## Which of the crystals that contain silver has the wanted band gap

Task: among 10 crystals that contain silver, find one with a band gap of 2.304 eV, within 0.090 eV. The band gap is calculated one candidate at a time with r2SCAN+D3(BJ) in the unnamed code.

Earlier calculations give the mean nearest-neighbour distance of each candidate:

```json
[
  {"candidate": "TaAgO3", "structure": "Fd-3m", "mean nearest-neighbour distance (Å)": 2.1016},
  {"candidate": "AgAu3", "structure": "I4/mmm", "mean nearest-neighbour distance (Å)": 2.8882},
  {"candidate": "GaAg2BSe4", "structure": "I-4", "mean nearest-neighbour distance (Å)": 2.2560},
  {"candidate": "AgCNO", "structure": "Cmcm", "mean nearest-neighbour distance (Å)": 1.4331},
  {"candidate": "ScAlCuAgS4", "structure": "I-4", "mean nearest-neighbour distance (Å)": 2.3178},
  {"candidate": "Zn2AlAgS4", "structure": "I-42m", "mean nearest-neighbour distance (Å)": 2.3035},
  {"candidate": "AlAgS2", "structure": "P3m1", "mean nearest-neighbour distance (Å)": 2.3987},
  {"candidate": "Cu2AgRh", "structure": "Heusler", "mean nearest-neighbour distance (Å)": 2.5770},
  {"candidate": "AgSe", "structure": "zinc blende", "mean nearest-neighbour distance (Å)": 2.5430},
  {"candidate": "BaAgBi", "structure": "P6_3/mmc", "mean nearest-neighbour distance (Å)": 3.1331}
]
```

In earlier results on crystals that contain silver, mean nearest-neighbour distances and band gaps mostly move in opposite directions: a larger mean nearest-neighbour distance, a smaller band gap. That guides the choice.

1. The first candidate is GaAg2BSe4. Its band gap comes out as 1.415 eV.
2. Too low. A crystal with a smaller mean nearest-neighbour distance comes next: TaAgO3, at 2.1016 Å. It gives 1.393 eV.
3. The result for TaAgO3 moved away from the target, against the rule of thumb. Mean nearest-neighbour distance is not all that counts. To bring the value up, the next candidate has a smaller mean nearest-neighbour distance: AgCNO (1.4331 Å). It returns 2.310 eV.

The search ends here, after three runs. This crystal is the one sought.